The aim is to set the share of V replaced by Ti so that VC (rock salt) reaches a lattice parameter a of 4.1728 Å, to within 0.0020 Å. Calculations with MACE-MPA-0 in MACE 0.3.16 are used for this. Only a fixed set of settings is allowed: 0, 6.25, 12.5 and 25 %.

The first run is at 25 %. It gives 4.1951 Å.
Starting at an extreme setting gave a value that was too high. Only one direction is now open. The next run uses 12.5 % and returns 4.1758 Å.
The value moved towards the target but did not reach it. So we carry on to 6.25 %. It gives 4.1678 Å.
The search ends without a match. Results for the neighbouring settings 6.25 % and 12.5 % bracket 4.1728 Å, but neither is close enough. We keep 12.5 %, which gives 4.1758 Å. A straight line between them meets the target near 10.2 %.

Here are all the runs from this section, listed in the order they were made.

```
share replaced (%)	a (Å)
25	4.1951
12.5	4.1758
6.25	4.1678
```